## Tuning the ionisation energy of AlTlAsP (P3m1) by thickness of a film with (11-20) faces

This entry seeks the thickness of a film with (11-20) faces at which AlTlAsP (P3m1) has an ionisation energy of 5.22 eV. A deviation of 0.02 eV is accepted. The runs use PBEsol in VASP. Only the settings 6.2, 8.2, 10.3 and 12.3 Å are available for runs.

Starting at 12.3 Å gives a value of 4.84 eV.

The opening run used the extreme setting at one end. Its value lay below the target. The remaining candidates all lie on one side of it. Of these, 8.2 Å comes next. It yields 5.18 eV.

The last step went the right way but not far enough. The next run is further on, at 6.2 Å. It gives 5.23 eV.

This lies within the tolerance, and the search ends.